**KF (rock salt): strain along [001] under uniaxial stress required for a given band gap**

This search determined the strain along [001] under uniaxial stress at which the band gap of KF (rock salt) equalled 6.149 eV within 0.006 eV, using PBEsol in Quantum ESPRESSO 7.5. Calculations could be carried out only at -2, -1, 0, +1 and +2 %.

At 0 %, the starting point, the result was 6.186 eV. The result was too high, and by itself it could not show the direction to take. A run at -1 % followed and gave 6.205 eV. A linear estimate from the last two runs gave about +1.9 %, and the calculation was therefore made at +2 %, the nearest setting, yielding 6.104 eV. A straight line through the last two runs reached the target at about +0.7 %. The nearest available setting, +1 %, gave 6.146 eV. The target of 6.149 eV was thereby met within the tolerance, and the search ended after four runs.